Calculations with PET-OMAD-S in UPET were used to establish the biaxial strain in the (001) plane at which Ga5SbAs2P2 (I-4m2) attained a volume per atom of 22.96 Å³, with a tolerance of 0.04 Å³. The grid of settings comprised 0, +1.2, +2.4 and +3.6 % only.

At +3.6 %, the initial calculation yielded 23.42 Å³. The result was too high. It is known that stretching a crystal usually gives it more volume. The search therefore moved to +2.4 %, and this run gave 23.19 Å³. A linear estimate from the last two runs placed the target near +1.2 %, so the next run was made at +1.2 %, the closest available setting. It gave 22.94 Å³. The value was within the tolerance, and the search was complete after three runs.